Using RPBE as run in SIESTA 5.4.2, calculations are performed for Mn3FeNi12 (P4/mmm) at several values of the biaxial strain in the (001) plane until its maximum atomic spin moment lies within 0.005 μB of 3.204 μB. The crystal structures used here had been relaxed beforehand with LDA. Only the settings 0, +1.5, +3 and +4.5 % are available for the runs.

As a starting point, a run at 0 % yields 3.174 μB. The search began at one of the two extreme settings, and the value obtained there was too low. This leaves only the settings on a single side as options, and +1.5 % was run next. It gave 3.207 μB. With this result the target of 3.204 μB is met within the tolerance, and the search ends.